Target: a mean nearest-neighbour distance of 2.4429 Å (within 0.0010 Å) for Pt2Si (I4/mmm). The pressure is varied and each setting is calculated with PBEsol in the unnamed code. The answer is limited to the computed settings, which are 0, 1.5, 3 and 6 GPa.

The search begins at 0 GPa with a result of 2.4635 Å. The value so far is too high. Since pressure usually brings the atoms closer together, the next run uses 3 GPa, which gives 2.4529 Å.

A straight line through the last two runs reaches the target at about 5.8 GPa. The nearest available setting, 6 GPa, gives 2.4429 Å. This is within the tolerance of the target, and the search ends after three runs.